At which pressure does the lattice parameter c of BeO (wurtzite) come to 4.382 Å, within 0.006 Å? This was determined from PET-OMat-S calculations in UPET. Within this study, runs can be made at 0, 5, 10 and 20 GPa and at no other setting.

The first run, at 0 GPa, gives 4.419 Å.

At this stage the result was too high. It is known that pressure usually shortens the lattice parameters, so 5 GPa was chosen next, giving 4.384 Å.

The result agrees with the target of 4.382 Å within the tolerance, so the search stopped here.